At which share of Si replaced by Zr does the lattice parameter a of SiS2 (CdI2 type) attain 3.4934 Å, within a tolerance of 0.0200 Å? This question is addressed by r2SCAN+D3(BJ) calculations in VASP. In the present work, only the settings 0, 25, 50, 75 and 100 % were accessible to calculation.

The search starts at 0 % and returns 3.2723 Å. A result that is too low at the outermost setting leaves only one direction open. The subsequent run therefore used 25 %, for which the value was 3.3876 Å. A linear estimate based on the last two runs places the target near 48 %. The closest available setting is 50 %, which yields 3.4870 Å. With this result inside the tolerance, the search is complete after three runs in total.